## Finding the share of Cu replaced by Ag that gives Cu2O (Pn-3m) a chosen mean nearest-neighbour distance

Here the mean nearest-neighbour distance of Cu2O (Pn-3m) should come out at 1.9284 Å, within 0.0060 Å. The unknown is the share of Cu replaced by Ag. We search for it with r2SCAN runs in the unnamed plane-wave code. The available settings are 0, 25, 50, 75 and 100 %. No others can be run.

The first run is at 100 %. It gives 2.0598 Å. The first setting was the outermost one available. Its value was too high. So the remaining choices all lie on one side. We try 75 % next and obtain 1.9437 Å. We have not gone far enough. The next run is at 50 %, a step further on. It returns 1.9157 Å. The target of 1.9284 Å lies between the results for 50 % and 75 %. These are neighbouring settings. Neither result is within the tolerance. The closest is 50 %, at 1.9157 Å. A straight line between the two reaches the target at about 61 %.